At which pressure does the lattice parameter c of CS2 (Pbcn) come to 7.35 Å, within 0.05 Å? We run HSE06+D3 calculations in VASP to find out. We restrict the search to 0, 0.5, 1, 1.5 and 2 GPa, since the setup allows runs at these settings only.

We begin with a run at 0 GPa, which gives 7.46 Å. The current value is too high, and pressure usually shortens the lattice parameters. The next run therefore uses 1 GPa and returns 7.03 Å.

We now know the target lies between 0 GPa and 1 GPa. A run at 0.5 GPa, in between, gives 7.20 Å. No setting meets the tolerance. The neighbouring settings 0 GPa and 0.5 GPa bracket 7.35 Å, and 0 GPa comes closest with 7.46 Å. Interpolating linearly between them puts the target at about 0.21 GPa.